We want the pressure at which Rh (fcc) has a change in volume per atom of -3.28 %. A deviation of up to 0.10 % is acceptable. The calculations use r2SCAN in GPAW 26.7.0. Only the settings 2.5, 5, 7.5 and 10 GPa are open to us.

We begin at 5 GPa. The result is -1.74 %.

Too high so far. We cannot yet tell which way to move. The second run, at 10 GPa, yields -3.32 %.

The target was -3.28 %. This result lies within the tolerance, so we stop after two runs.

Exactly -3.28 % would correspond to about 9.87 GPa, interpolated between the runs.